### The work function of ScAl (CsCl type) as a function of thickness of a film with (110) faces, and where it hits the target

We look for the thickness of a film with (110) faces that brings the work function of ScAl (CsCl type) to 3.83 eV, within 0.01 eV, calculating each setting with PBEsol in VASP. Only the settings 7.1, 11.8, 16.6 and 21.3 Å are available, so the search is limited to these values.

Run one is at 21.3 Å. It gives 3.74 eV. The value from the first run, made at the extreme setting, is too low. With only one direction left, we take 11.8 Å next. The result is 3.83 eV. That result is close enough to the target of 3.83 eV, and we stop after two runs.